Which of 12 crystals of space group C2/m reaches a formation energy of -0.8279 eV/atom? A deviation of up to 0.0900 eV/atom is accepted. The candidates are calculated one after the other, using PBE in Quantum ESPRESSO.

The volume per atom of each candidate is known from earlier calculations. The values are listed below.

```
candidate,volume per atom (Å³)
Co3NiCu2,11.23
YSc2AlN4,11.70
Bi4SbBrO4,20.87
Lu4HfSe4O4,18.69
Al2O3,9.60
Ti3VO8,10.50
Ba3Cd2Sb4,35.78
MgZnO2,9.89
LaPb2PS6,24.14
Zr2Hf4NbN7,11.72
Mn4ZnO8,11.35
K4LiGaF8,15.92
```

Earlier results for crystals of space group C2/m show a trend. Those with a larger volume per atom mostly have a higher formation energy. This guides the choice of candidates.

The search starts with Al2O3. The calculated formation energy is -2.9813 eV/atom. The result falls short. The search moves to a larger volume per atom. The candidate is LaPb2PS6, at 24.14 Å³. The result is -0.5797 eV/atom. The target should lie near a volume per atom of 22.64 Å³, by a straight line through the last two results. Bi4SbBrO4 has 20.87 Å³, the nearest value left. The calculation gives -0.8377 eV/atom. This is the crystal looked for. The search concludes.